Task: find the strain along [010] under uniaxial stress at which the minimum direct gap of ZnAl6SnN8 (Pm) reaches 2.099 eV, within 0.010 eV. Calculations with PBE in GPAW 26.7.0 answer this. Runs are possible only at -4.5, -3, -1.5 and 0 %.

A first calculation at 0 % returns 2.244 eV. Already at an end of the range, the first run gave a value that is too high. That leaves settings on one side only. Next is −3 %, which gives 2.097 eV. Close enough to 2.099 eV. The search stops after two runs.